Biaxial strain in the (0001) plane and the volume per atom of AlGaSbP (R3m)

For AlGaSbP (R3m), we look for the biaxial strain in the (0001) plane at which the volume per atom equals 25.922 Å³ within a tolerance of 0.060 Å³. The answer is found by running PBE calculations in VASP 6.6.1 at several settings. The settings available for runs are -1, 0, +1 and +2 %, and each run uses exactly one of them.

The first run, at 0 %, gives 25.129 Å³. The value so far was too low, and since stretching a crystal usually gives it more volume, the search moved to +1 %, which gave 25.520 Å³. Drawing a straight line through the two most recent results puts the target at about +2.0 %. The closest setting that can be used is +2 %, which gives 25.917 Å³. The result falls within the tolerance around the target 25.922 Å³, which ended the search after three runs.